# Biaxial strain in the (001) plane and the mean nearest-neighbour distance of Al2AsP (P-4m2)

The target is a mean nearest-neighbour distance of 2.4366 Å for Al2AsP (P-4m2), within 0.0020 Å. To find the biaxial strain in the (001) plane that gives it, runs with PBEsol in GPAW 26.7.0 were made. Only the following settings are available for the runs: 0, +1.5, +3 and +4.5 %.

The search begins at 0 %, which gives 2.4020 Å. So far the value is too low. Since stretching a crystal usually moves its atoms apart, the next setting lies on the side that corrects this, and +1.5 % gives 2.4140 Å. A straight line through the last two runs reaches the target at about +4.3 %. The nearest available setting is +4.5 %, which gives 2.4379 Å. The target of 2.4366 Å is met within the tolerance, and no further runs are needed.